## Search over share of In replaced by Al for the formation energy of In6SbAs3P2 (Cm)

Calculations with r2SCAN in VASP 6.6.1 determine the share of In replaced by Al at which the formation energy of In6SbAs3P2 (Cm) comes to −0.516 eV/atom, within 0.010 eV/atom. The available settings are limited to 0, 16.7, 66.7, 83.3 and 100 %.

At 66.7 %, the first result is −0.487 eV/atom. This is too high, and one run does not show which way to go. A second run at 0 % gives −0.340 eV/atom. A linear estimate from the last two results puts the target near 80 %. The closest setting is 83.3 %, which gives −0.520 eV/atom. This lies within the tolerance of the target, so the search ends.